This section determines the pressure at which the lattice parameter a of Os2B3C (Pmn2_1) equals 2.8219 Å to within 0.0020 Å, using MACE-MPA-0 calculations in MACE 0.3.16. The available runs are restricted to 0, 4, 8 and 12 GPa, and no intermediate settings can be computed.

The search begins at 0 GPa, where the value is 2.8701 Å. The current value is too high. It is known that pressure usually shortens the lattice parameters. The search therefore moves to 8 GPa, which yields 2.8377 Å.

The straight line through the two most recent results meets the target at roughly 11.9 GPa. At 12 GPa, the nearest setting that can be used, the calculation gives 2.8231 Å. With this result inside the tolerance, the search ends.